# Required strain along [0001] under uniaxial stress for a target band gap in ScInN2 (R-3m)

This memo tracks a search on ScInN2 (R-3m). The strain along [0001] under uniaxial stress is varied until the band gap is 2.14 eV within 0.02 eV. All runs use r2SCAN in the unnamed code. The calculations cover -1.5, 0, +1.5 and +3 %. No other settings are available.

First run, at 0 %: 2.26 eV.

Too high. The direction is not yet known. A probe at +1.5 % gives 2.15 eV. This falls within the tolerance, and the search is done.